### Finding the biaxial strain in the (0001) plane at which Ga2S3 (R-3c) reaches a wanted volume per atom

For Ga2S3 (R-3c), we ask which biaxial strain in the (0001) plane gives a volume per atom of 19.411 Å³, with a tolerance of 0.050 Å³, and answer it with PBE runs in GPAW 26.7.0. Runs can be performed at 0, +1.2, +2.4 and +3.6 %, but not at any intermediate setting.

Our first run is at 0 % and gives 18.814 Å³.
So far the value is too low. We know that stretching a crystal usually gives it more volume, so the search continues with +2.4 % and obtains 19.411 Å³.
This matches the target of 19.411 Å³ within the tolerance, so the search ends.